# Screening crystals of four elements for a target Debye temperature

This page tracks a search through 11 crystals of four elements for a Debye temperature of 534 K within 20 K, with each candidate calculated separately in the unnamed plane-wave code at the PBEsol level. For each candidate, the volume per atom is known from earlier work, and the table below summarises it.

```
candidate           volume per atom (Å³)
Ba2ZrRuO6 (Fm-3m)                  13.47
Mg2ZrTi3O10 (Cm)                   11.82
AlAgHg2Te4 (I-42m)                 32.10
ZrHfMo4N6 (P312)                   10.41
Al3GaIn2P6 (P3m1)                  21.96
Hf2AlPt2Sb (I-42d)                 20.19
NiAuSnSb (P3m1)                    19.54
CdPb3Te2Se2 (R3m)                  29.14
LaYAl2O6 (P-3m1)                   12.50
AlGaAsP (Pm)                       21.48
Zn2Cd2TeS3 (R3m)                   23.87
```

The choice is guided by a pattern seen in earlier results for crystals of four elements: a larger volume per atom mostly comes with a lower Debye temperature. Starting with Hf2AlPt2Sb, the Debye temperature is 288 K. Because the result is too low, we choose ZrHfMo4N6 next, whose volume per atom of 10.41 Å³ is smaller. Its value is 707 K. From a straight line through the previous two points, the target should correspond to a volume per atom near 14.45 Å³. Ba2ZrRuO6, with 13.47 Å³, is the closest candidate left and comes out at 520 K. Since the result agrees with the target value, 534 K, within the tolerance, this is the crystal we wanted.